The pressure is varied until the band gap of MgO (rock salt) equals 5.6 eV to within 0.1 eV. Each run is a calculation with PBEsol in VASP 6.6.1. Runs can be carried out at 0, 5, 10 and 20 GPa only.

At 5 GPa, the starting point, the calculation returns 4.9 eV. This is too low. Since a single run does not show in which direction to move, a second run is made at 0 GPa, giving 4.7 eV. A linear estimate based on the last two results places the target near 22.5 GPa. The run is made at the closest available setting, 20 GPa, and yields 5.7 eV. The result matches the target within the tolerance, and the workflow stops after three runs.